Looking through crystals of space group R-3m for the right minimum optical phonon frequency

The question was which of 8 crystals of space group R-3m had a minimum optical phonon frequency of 157 cm⁻¹, within 4 cm⁻¹. We calculated the minimum optical phonon frequency one candidate at a time, with PBEsol+D3 in SIESTA 5.4.2. The table below gave the bulk modulus for every candidate, taken from earlier calculations.

| candidate | bulk modulus (GPa) |
|---|---|
| LiInS2 | 58.2 |
| NaAgBr2 | 35.3 |
| Ca2AsBr | 40.3 |
| P2Te2Se | 51.9 |
| LiInO2 | 103.0 |
| As2Te2Se | 54.3 |
| Ca2AsCl | 39.3 |
| SrMgSe2 | 56.2 |

The choice was guided by earlier results for crystals of space group R-3m, where those with a higher bulk modulus mostly also had a higher minimum optical phonon frequency. First up was As2Te2Se. Its minimum optical phonon frequency was 61 cm⁻¹. Since the result was below the target, we moved to a higher bulk modulus and took LiInO2 (103.0 GPa), which gave 156 cm⁻¹. This was the crystal we wanted, so we stopped there.